For ZrO2 (Pca2_1), the isotropic strain is sought at which its volume per atom comes to 11.48 Å³, within 0.06 Å³, by means of PBE calculations performed with the unnamed code. Calculations are available only at -2.92, -0.45, 0, +0.3 and +0.45 %, so the answer can be given only in terms of these settings.

The search begins at 0 %, where the calculation yields 11.60 Å³. It is established that a stretched lattice has more volume per atom. As the value found up to this point is too high, the search continued at −0.45 %, where the calculation gave 11.44 Å³. With this value inside the tolerance, the search is complete, having taken two runs in total. Between the runs already made, the value of exactly 11.48 Å³ would be reached at roughly −0.337 %, according to an interpolation.